There are 17 crystals that contain fluorine to choose from. We want one whose minimum direct gap is 4.76 eV, to within 0.20 eV. The minimum direct gap is calculated for each candidate in turn, with VASP 6.6.1 at the PBEsol level. The formation energy of every candidate is already known from earlier calculations. Here they are.

```
candidate         structure  formation energy (eV/atom)
BaCaF4                 R-3m                       -3.86
SnPbOF2                Pmmn                       -1.89
InF3                  Fm-3m                       -2.01
CsMgF3     cubic perovskite                       -3.23
Na2CaZnF6            P4/mmm                       -2.84
Na2YS2F                Cmmm                       -1.97
RbBrF6                  R-3                       -1.61
CsLiNiF6              F-43m                       -2.05
Tl3SeO4F             I4/mcm                       -1.02
Cs2SiF6               Fm-3m                       -3.21
KLi2InF6              Fm-3m                       -2.37
KHgF3      cubic perovskite                       -1.93
ZnSnF6                  R-3                       -2.43
TlHClF                 Ima2                       -1.28
KAlAgF5                Pmmm                       -2.72
Li2PtF6            P4_2/mnm                       -2.15
CsNaNiF6              F-43m                       -2.12
```

We pick candidates using earlier results for crystals that contain fluorine. In that group, a higher formation energy mostly means a smaller minimum direct gap.

1. We start with CsNaNiF6. The result is 1.72 eV.
2. The result is below the target. The next candidate should have a lower formation energy. We take Cs2SiF6, whose formation energy is -3.21 eV/atom, and get 7.23 eV.
3. A straight line through the last two results puts the target at a formation energy of about -2.72 eV/atom. Of the remaining candidates, KAlAgF5 comes nearest (-2.72 eV/atom). It gives 3.19 eV.
4. Drawing a straight line through the last two results gives a formation energy of about -2.91 eV/atom. We pick Na2CaZnF6, whose formation energy of -2.84 eV/atom is closest. It gives 4.68 eV.

This crystal meets the target of 4.76 eV within the tolerance. We stop here, after four runs.